Calculations with PBEsol in VASP are used to find the share of Rh replaced by Al at which the band gap of CuRhO2 (R-3m) comes to 1.32 eV, within 0.10 eV. Runs are possible at 0, 33.3, 66.7 and 100 %, and not at any setting in between.

The result of the first run, at 0 %, is 0.65 eV. A result below the target from the first run, made at an extreme setting, leaves only one side of the range to explore. The search therefore moves to 66.7 %, where the value is 1.63 eV.

A linear estimate from the last two results places the target near 46 %, so the next run is at 33.3 %, the closest setting. It gives 0.93 eV. Between 33.3 % and 66.7 %, two neighbouring settings, the result passes the target of 1.32 eV, yet neither run lands within the tolerance. The best available setting is 66.7 %, which gives 1.63 eV. Joining the two results with a straight line suggests about 52 %.